We look for the share of Hf replaced by Sc at which HfN (rock salt) has a lattice parameter a of 4.5342 Å, within 0.0010 Å, using PBE calculations in VASP. Calculations are available only at the following settings: 0, 25, 50 and 75 %.

We start at 50 % and obtain 4.5173 Å. Since the result is too low and one run cannot tell the direction, a second run follows at 0 %. It gives 4.5347 Å.

Here the result meets the tolerance, and the search ends. Interpolating between the runs puts the exact value of 4.5342 Å at about 1.4 %.